There are 8 crystals that contain iron to choose from. We look for one with a net spin moment per atom of 0.41 μB, within 0.03 μB, calculating one candidate at a time with revPBE in SIESTA.

The following table gives the mean nearest-neighbour distance of the candidates. The values come from earlier calculations.

\begin{tabular}{lrr}
\hline
candidate & structure & mean nearest-neighbour distance (Å) \\
\hline
FePd3 & Cu3Au type & 2.77 \\
FeNi & P4/mmm & 2.55 \\
FeNi3 & Cu3Au type & 2.52 \\
FeNiF4 & Cmmm & 2.05 \\
BiFeO3 & Pnma & 2.11 \\
FeSnF4 & Cmmm & 2.16 \\
FeNi3 & C2/m & 2.52 \\
CrFeO3 & R32 & 1.97 \\
\hline
\end{tabular}

For crystals that contain iron, previous results link the two properties. A larger mean nearest-neighbour distance usually comes with a larger net spin moment per atom. This guides the choice.

1. We begin with FeNi3 (C2/m), which gives 1.18 μB.
2. The value lies above the target. A smaller mean nearest-neighbour distance is called for, and FeNiF4, at 2.05 Å, gives 0.40 μB.

The result falls within the tolerance around the target. This crystal is therefore the one looked for, found after two runs.